The search covers 12 crystals that contain tellurium and seeks a density of 7.29 g/cm³, within 0.10 g/cm³, using MACE-MPA-0 in MACE for one candidate after another.

The table below gives the known mean atomic mass for all candidates.

```
candidate         mean atomic mass (u)
CdTe (P6_422)                   120.00
PtBiTe (P2_13)                  177.22
Ga2GeTe (R3m)                    84.92
Hg3Te2Se (Imm2)                 155.99
ScGeSbTe4 (Cmme)                107.11
LaTaTe4 (Cmc2_1)                138.38
TaNbTe8 (P422)                  129.47
HgTe4S (Pmmn)                   123.84
Pb2TeSe (P2/m)                  155.24
Mn6TeSe5 (R32)                   71.01
Zn2CdTe2S (Cm)                   88.40
FeTeS (P2_1/c)                   71.83
```

For crystals that contain tellurium, earlier results link a higher mean atomic mass to a higher density in most cases. The choice of the next candidate follows this trend.

1. Zn2CdTe2S comes first and gives 5.19 g/cm³.
2. Since the value lies below the target, the search picks TaNbTe8, whose mean atomic mass of 129.47 u is higher. It gives 7.25 g/cm³.

TaNbTe8 gives 7.25 g/cm³ and thus meets the target. This ends the search after two runs.